Crystals that contain sulfur: locating a target density

The target is a density of 8.47 g/cm³, within 0.20 g/cm³, among 13 crystals that contain sulfur. Each candidate is calculated in turn with rev-vdW-DF2, using VASP 6.6.1.

Known values of mean atomic mass for all candidates are listed below.

| candidate | mean atomic mass (u) |
|---|---|
| Nb3WTeSe4S3 (Cm) | 84 |
| W2Te3S (P3m1) | 130 |
| VSeS (R-3m) | 54 |
| CdSnTeS (Amm2) | 98 |
| ZnPbSeS (Amm2) | 96 |
| TaNbPdS6 (Cm) | 64 |
| TiSn3Se4S4 (P-3m1) | 71 |
| TiMnS2Br2 (Pmm2) | 54 |
| MoSnSe2S2 (P-6m2) | 73 |
| PdReS4 (P2/m) | 70 |
| NbReW2S8 (Pmm2) | 75 |
| Pt2Se3S (Cm) | 110 |
| Ta2ReSe4S2 (P3m1) | 103 |

In earlier results for crystals that contain sulfur, crystals whose mean atomic mass is higher mostly had a higher density. The search follows this rule within the family. Starting with W2Te3S gives 9.28 g/cm³. Too high a value calls for a lower mean atomic mass. The candidate Pt2Se3S, with 110 u, is calculated next and gives 9.11 g/cm³. Since the result exceeds the target, Ta2ReSe4S2 follows, its mean atomic mass being lower at 103 u. The result is 8.02 g/cm³. Results so far, together with the search rule, put the mean atomic mass of the sought crystal between 103 u and 110 u. Among the untried candidates, none lies in this range, so the search stops here after three runs. The closest value, 8.02 g/cm³, was that of Ta2ReSe4S2.